### Searching crystals of space group P3m1 for a target transverse speed of sound

This search goes through 10 crystals of space group P3m1 to find one with a transverse speed of sound of 2.382 km/s within 0.080 km/s. Candidates are calculated one by one using PBE in the unnamed code.

Earlier calculations give the mean nearest-neighbour distance for each of the candidates, as listed below.

| candidate | mean nearest-neighbour distance (Å) |
|---|---|
| Hg6TeSe5 | 2.725 |
| Be2CdHgS4 | 2.222 |
| Zn6TeSe5 | 2.498 |
| Cd6TeSe5 | 2.698 |
| CdSn2Te2Se | 3.053 |
| MgSiN2 | 1.793 |
| ZnHgO2 | 2.042 |
| Ca2CdHgS4 | 2.616 |
| CaTiSO2 | 2.135 |
| MgHgTeSe | 2.718 |

Earlier results for crystals of space group P3m1 show that those with a larger mean nearest-neighbour distance mostly have a lower transverse speed of sound. We use this to guide the choice.

The search begins with Ca2CdHgS4. Its transverse speed of sound is 1.547 km/s.

Too low. We pick Zn6TeSe5, whose mean nearest-neighbour distance is smaller at 2.498 Å, and obtain 2.226 km/s.

We are below the target. The next crystal, Be2CdHgS4, has a smaller mean nearest-neighbour distance (2.222 Å) and gives 2.398 km/s.

Its value is close enough to 2.382 km/s, which makes it the crystal we wanted. The search took three runs.